Searching crystals that contain sulfur for a target mean nearest-neighbour distance

Target: a mean nearest-neighbour distance of 2.986 Å, within 0.020 Å, among 13 crystals that contain sulfur. Candidates were calculated one by one with PBEsol in SIESTA 5.4.2. For all candidates the mean atomic mass is already available:

```
candidate          mean atomic mass (u)
Ag3Bi2PS6 (P-3m1)                  80.4
InS (Pnma)                         73.4
MgZn2SeS2 (P3m1)                   49.7
Sn3Te2S (I4/mmm)                  107.2
Zn4HgS5 (R3m)                      62.2
Cd3TeS2 (I-4m2)                    88.2
HfPt2SnS8 (C2/m)                   78.7
ZrSnS4 (Cmmm)                      56.4
Zn4TeS3 (P3m1)                     60.7
SnPb4Te2S3 (C2/m)                 129.9
CuBiS2 (I-42d)                     84.2
Na2YS2F (Cmmm)                     36.3
GaInS2 (P4/mmm)                    62.2
```

Going by earlier results for crystals that contain sulfur, candidates with a higher mean atomic mass should mostly have a larger mean nearest-neighbour distance, so the choice is made on that basis.

The first candidate is HfPt2SnS8, with a mean nearest-neighbour distance of 2.427 Å. Below the target, hence a higher mean atomic mass: SnPb4Te2S3, with 129.9 u, gives 2.982 Å. This is the crystal sought, so the search ends here.